For YSc2InN4 (P4/mmm), which biaxial strain in the (001) plane brings the density to 5.70 g/cm³, within 0.02 g/cm³? Each trial is an r2SCAN calculation in VASP 6.6.1. The available settings are -1, 0, +1 and +2 %. There are no runs at any other setting.

We start at 0 %. That gives 5.73 g/cm³. Current value: too high. The physics says that stretching a crystal usually lowers its density, so the next setting is +1 %, and it yields 5.65 g/cm³. The search ends without a match. The target of 5.70 g/cm³ falls between the results for 0 % and +1 %, which are neighbours, but both miss the tolerance. 0 % comes closest with 5.73 g/cm³. Interpolating linearly gives about +0.4 % for the target.